Objective: the biaxial strain in the (001) plane at which CaF2 (fluorite) has a minimum direct gap of 10.60 eV, to within 0.04 eV. Method: PBE0@PBE as implemented in GPAW 26.7.0. All structures had been relaxed with PBEsol prior to these calculations. Calculations are available only at the following settings: 0, +1.5, +3 and +4.5 %.

The first run, at +4.5 %, gives 9.81 eV. An extreme setting was tried first. Its result was too low, which leaves only the settings on one side of it. Of these, +1.5 % is run next and gives 10.35 eV. A linear fit to the two most recent results places the target near +0.1 %. At 0 %, the nearest setting available, the result is 10.60 eV. The target of 10.60 eV is thus reached within tolerance after three runs.